To find which of 11 crystals that contain silicon has an elastic constant C11 of 206 GPa within 10 GPa, I calculated the elastic constant C11 for one candidate at a time with MACE-MPA-0 in MACE 0.3.16. The volume per atom of every candidate is available from previous calculations, listed below.

```
candidate          volume per atom (Å³)
ZnSiO3 (R-3c)                     11.22
TiTa2SiC2 (I4mm)                  13.54
Pd3PtSi4 (R3)                     14.35
SiSn2N4 (spinel)                  11.58
Co3Ru2Si10 (R-3m)                 13.82
MgCdSi2P4 (I-4)                   21.55
V2MnSi (Heusler)                  11.98
Si7PbC8 (P3m1)                    11.55
Si3SnC4 (P-43m)                   11.77
ZrSi2Ge3 (I-4m2)                  23.75
GdYSi4 (I-4m2)                    19.13
```

Among crystals that contain silicon, a larger volume per atom has mostly gone together with a lower elastic constant C11 in earlier results, and we can use that to pick candidates. Starting with Pd3PtSi4, the result is 133 GPa. That is too low, so the next candidate should have a smaller volume per atom: ZnSiO3, with 11.22 Å³. It gives 213 GPa. ZnSiO3 gives 213 GPa, which meets the target of 206 GPa, in two runs.